The question here is at which biaxial strain in the (010) plane the band gap of Ba2TiSnO6 (Pmm2) reaches 2.02 eV, within 0.01 eV. I answered it with PBE calculations in CP2K. The crystal structures were relaxed beforehand with a different method, PBEsol. I should say that runs are possible at -0.5, 0, +0.5 and +1 % and at nothing in between.

At 0 %, the first calculation gave 2.12 eV. That is too high, and from one run alone it isn't clear which way to go, so the second run was at +1 %. It gave 2.01 eV.

With 2.01 eV at +1 %, the target is met. In all, this took two runs. Between the runs, an interpolation puts exactly 2.02 eV at about +0.909 %.